Searching point defects in crystals that contain platinum for a given defect formation energy

Which of 8 point defects in crystals that contain platinum has a defect formation energy of 2.538 eV, within 0.090 eV? Candidates are calculated one by one with r2SCAN+rVV10 in VASP. Known from earlier calculations, the maximum shift of a host atom values of the candidates are as follows.

| candidate | crystal structure | defect | max. shift of a host atom (Å) |
|---|---|---|---|
| PtTeSe | P3m1 | Te vacancy, cell of 26 atoms | 0.119 |
| Pt3Se4S2 | C2/m | Se-on-S antisite, cell of 27 atoms | 0.041 |
| PtSnSe4 | P2/m | Pt-on-Se antisite (next to 2 Pt and 1 Sn), cell of 24 atoms | 0.269 |
| ZrPtTeS3 | P3m1 | S-on-Te antisite, cell of 24 atoms | 0.153 |
| PtSnSe2S2 | Pm | S vacancy (next to 1 Pt and 2 Sn), cell of 23 atoms | 0.669 |
| Pt3Te2Se2S2 | P3m1 | Pt-on-Te antisite (site 2 of 2), cell of 36 atoms | 0.253 |
| PtSeS | P3m1 | Pt-on-Se antisite (site 2 of 3), cell of 36 atoms | 0.283 |
| PtTe | R-3m | Te interstitial, cell of 29 atoms | 2.236 |

Earlier results for point defects in crystals that contain platinum show that a larger maximum shift of a host atom mostly goes with a higher defect formation energy. This guides the choice. A first run on the Pt-on-Se antisite in PtSnSe4 returns a defect formation energy of 1.526 eV. Too low. A crystal with a larger maximum shift of a host atom comes next: the S vacancy in PtSnSe2S2, at 0.669 Å. It gives 2.089 eV. To bring the value up, the next candidate has a larger maximum shift of a host atom: the Te interstitial in PtTe (2.236 Å). It returns 2.527 eV. Done in three runs: this crystal is the one that was looked for.